The biaxial strain in the (001) plane that gives AlGa2N3 (Cc) a chosen density

Here, PBE calculations in VASP locate the biaxial strain in the (001) plane that gives AlGa2N3 (Cc) a density of 5.21 g/cm³ to within 0.02 g/cm³. Only the settings -3, -2, -1 and 0 % are available for this search.

At -1 %, the first calculation gives 5.15 g/cm³. The current value is too low. It is known that stretching a crystal usually lowers its density. This points the search to -2 %, and the run there gives 5.24 g/cm³. No available setting meets the target of 5.21 g/cm³. It lies between the results for the neighbouring settings -2 % and -1 %, neither of which comes close enough. The nearer one, -2 %, gives 5.24 g/cm³, and linear interpolation places the target near -1.7 %.